## Which biaxial strain in the (010) plane brings Zn2Ga2Au (Ccc2) to the wanted volume per atom?

This report tracks a search: we vary the biaxial strain in the (010) plane for Zn2Ga2Au (Ccc2) until its volume per atom reaches 18.13 Å³ within 0.01 Å³, calculating with PBE in GPAW. At present the workflow accepts just the settings -1.5, -1, -0.5 and 0 %.

At 0 %, the first calculation yields 18.31 Å³.

The current value is too high, and stretching a crystal usually gives it more volume. The next run therefore uses -1 % and returns 18.13 Å³.

The value is close enough to 18.13 Å³, so no further runs follow.